The task is to find, among 13 crystals of space group P1, the one with a Debye temperature of 499 K within 20 K. Calculations with PET-OMat-S in UPET treat the candidates one by one.

For each candidate, the mean nearest-neighbour distance is already known from earlier calculations:

| candidate | mean nearest-neighbour distance (Å) |
|---|---|
| HfSi4GeN8 | 1.77 |
| Fe4SbAs3S4 | 2.26 |
| Sr4Ca2Li3Pt3 | 2.84 |
| Al4Sb2AsP | 2.49 |
| Na6B2Se5S | 2.36 |
| ZrHf2Si3N8 | 1.81 |
| AlGa4InAs3P3 | 2.43 |
| Zn3CdHg2S6 | 2.41 |
| ZnCdSn2As2P2 | 2.50 |
| Mg4SiGe3N8 | 1.89 |
| NbVZnCdO7 | 1.85 |
| YGa9In2N12 | 1.99 |
| MgZnGeSnN4 | 1.98 |

Earlier results for crystals of space group P1 show that those with a larger mean nearest-neighbour distance mostly have a lower Debye temperature. This guides the choice of candidates.

1. Starting with ZnCdSn2As2P2, the search obtains 270 K.
2. The result falls short of the target. The search moves to a smaller mean nearest-neighbour distance and takes YGa9In2N12 (1.99 Å), which gives 512 K.

The search ends here, after two runs, with this crystal as the answer.